Screening crystals of space group I4mm for a target density of states near the Fermi level

I want to find which of the 10 crystals of space group I4mm reaches a density of states near the Fermi level of 0.30 states/eV per atom, within 0.01 states/eV per atom. To answer this I calculate one candidate at a time with revPBE in SIESTA 5.4.2. For each candidate, the mean nearest-neighbour distance is known from earlier calculations:

<table>
<tr><th>candidate</th><th>mean nearest-neighbour distance (Å)</th></tr>
<tr><td>VWO5</td><td>1.840</td></tr>
<tr><td>TaNbSe5</td><td>2.470</td></tr>
<tr><td>CoPdPt2Si2Ge2</td><td>2.465</td></tr>
<tr><td>TaNbS5</td><td>2.336</td></tr>
<tr><td>NbMoO5</td><td>1.890</td></tr>
<tr><td>LaNiPtSi2</td><td>2.552</td></tr>
<tr><td>LuNiPtSi2</td><td>2.483</td></tr>
<tr><td>SrTaZnO4</td><td>2.046</td></tr>
<tr><td>SrZnOsO4</td><td>2.025</td></tr>
<tr><td>VMoO5</td><td>1.830</td></tr>
</table>

Among crystals of space group I4mm, a larger mean nearest-neighbour distance has mostly gone with a higher density of states near the Fermi level in earlier results, so I chose the next candidate on that basis.

1. I began with TaNbS5. Its density of states near the Fermi level comes out as 0.46 states/eV per atom.
2. The value lies above the target, which points to a smaller mean nearest-neighbour distance. The next candidate is VWO5, with 1.840 Å, and it yields 0.33 states/eV per atom.
3. Above the target, so next comes VMoO5, whose mean nearest-neighbour distance is smaller at 1.830 Å. It gives 0.30 states/eV per atom.

That is within tolerance of the target, so this is the crystal the search was for.